A crystal with a density of states near the Fermi level of 0.74 states/eV per atom, within 0.04 states/eV per atom, is sought among 11 crystals that contain ruthenium. One candidate at a time is calculated with PW91 in FLEUR. Before these calculations, the structures were relaxed with PBE.

Below, each candidate is listed with its known mean atomic mass.

```
candidate          structure  mean atomic mass (u)
BaRuO3      cubic perovskite                  57.3
Al4AgRhRu2              R-3m                  65.1
SrRuO3      cubic perovskite                  47.3
RuBiO3      cubic perovskite                  71.6
TaRu               CsCl type                 141.0
CaRuSeO2              P4/mmm                  50.4
RhRu3                   R-3m                 101.5
CaRuO3      cubic perovskite                  37.8
NiRu2              CdI2 type                  86.9
Ni2Ru3                  Immm                  84.1
Al4NiAgRu2              R-3m                  59.6
```

We rely on a trend found in earlier results for crystals that contain ruthenium. A higher mean atomic mass there mostly comes with a higher density of states near the Fermi level. This trend informs which candidate to try.

Candidate 1 is SrRuO3. Its density of states near the Fermi level is 0.44 states/eV per atom. The value lies below the target. The next choice is Al4AgRhRu2, with a higher mean atomic mass of 65.1 u. It gives 0.39 states/eV per atom. The value for Al4AgRhRu2 went the wrong way. This shows that the mean atomic mass is not the only factor. Since the value is too low, Ni2Ru3 is taken next for its higher mean atomic mass of 84.1 u. The result is 1.40 states/eV per atom. A straight line through the last two results puts the target at a mean atomic mass of about 71.7 u. Of the remaining candidates, RuBiO3 comes nearest, with 71.6 u. It gives 0.75 states/eV per atom. This crystal meets the target within the tolerance. The search is complete.